For LaSb (rock salt), the biaxial strain in the (001) plane giving a volume per atom of 32.9 Å³ within 0.1 Å³ is located with PBEsol calculations in GPAW 26.7.0. Runs exist for -3, -2, -1 and 0 % and for no other setting.

A first run at 0 % gives 33.5 Å³. The current value is too high, and stretching a crystal usually gives it more volume. Accordingly, -1 % is tried next and yields 32.9 Å³. This lies within tolerance, so the search stops after two runs.